Among 14 crystals of four elements, we seek one whose effective hole mass is 0.92 mₑ, to within 0.05 mₑ. Each candidate is calculated in turn with LDA, using CP2K 2026.2. All structures entered the calculations in the form obtained from an earlier relaxation with PBE.

For each candidate, the minimum direct gap has already been calculated. The table gives these values.

| candidate | minimum direct gap (eV) |
|---|---|
| Ge2Sn2Te3S (Cm) | 0.51 |
| Zn2SiGeN4 (Pc) | 2.72 |
| Zn4TeSeS2 (Cm) | 0.71 |
| Mg2SiSnN4 (I-4) | 2.50 |
| ScGa2BP4 (Pm) | 0.82 |
| YAl2BN4 (P3m1) | 1.99 |
| Al2Ga3InAs6 (C2) | 0.31 |
| Al4GaIn2P7 (Imm2) | 1.27 |
| Mg8TeSe3S4 (P3m1) | 0.91 |
| KScTi2O6 (Amm2) | 3.07 |
| Al3Ga3AsP5 (Pmm2) | 1.40 |
| YAl3B2N6 (P3m1) | 2.51 |
| BiSbTe2S (C2/m) | 0.34 |
| NaLaZr2O6 (Amm2) | 3.70 |

For crystals of four elements, earlier results indicate that the effective hole mass is mostly larger where the minimum direct gap is larger. The choice of candidate is guided accordingly.

The first candidate is Zn4TeSeS2. Its effective hole mass comes out as 0.23 mₑ.

The result falls short of the target. We therefore turn to YAl2BN4, whose minimum direct gap is larger at 1.99 eV, and obtain 0.66 mₑ.

The last two results suggest, on a straight line, a minimum direct gap of about 2.76 eV. We therefore calculate Zn2SiGeN4, whose minimum direct gap of 2.72 eV is the closest remaining, and obtain 1.10 mₑ.

A linear estimate from the last two results places the target near a minimum direct gap of 2.42 eV. The closest remaining candidate is Mg2SiSnN4, with 2.50 eV. It yields 1.05 mₑ.

Let us summarize the search. Following its rule and the results gathered, one expects the desired crystal to have a minimum direct gap no lower than 1.99 eV and no higher than 2.50 eV. Inspection of the remaining candidates shows that none has a minimum direct gap in this interval, so the search yields no crystal. For comparison, Mg2SiSnN4 gave the closest value, 1.05 mₑ, over the four runs carried out.